The aim is to identify which of 13 crystals that contain germanium has a formation energy of -2.4821 eV/atom, within 0.0700 eV/atom. The formation energy is calculated for one candidate at a time, using PBEsol in CP2K.

Earlier calculations provide the volume per atom for every candidate, as summarised in the following table.

| candidate | structure | volume per atom (Å³) |
|---|---|---|
| Ge3SnTe4 | Pmmm | 28.03 |
| KLiGe2 | Imm2 | 36.29 |
| IrGeP | Pmn2_1 | 15.97 |
| SiGe | wurtzite | 21.84 |
| TiPdGe | half-Heusler | 17.24 |
| Si5Ge6Pb | P3m1 | 23.43 |
| GeSe | rock salt | 22.19 |
| ZrSi2GeO8 | Imm2 | 9.67 |
| Pd2Pt2Si3Ge | Pm | 15.26 |
| CoNiGeS4 | Cm | 16.51 |
| PdGe | Pmma | 17.75 |
| GaGe | NiAs type | 19.80 |
| GeO2 | P3_121 | 13.80 |

Earlier results for crystals that contain germanium show that those with a larger volume per atom mostly have a higher formation energy. This relation is used to guide the choice of candidates. Pd2Pt2Si3Ge is taken as the first candidate. The calculated formation energy is -0.6083 eV/atom. Being above the target, this result points to a crystal with a smaller volume per atom. ZrSi2GeO8, whose volume per atom is 9.67 Å³, gives -2.5068 eV/atom. This crystal meets the criterion, and no further candidates need to be examined.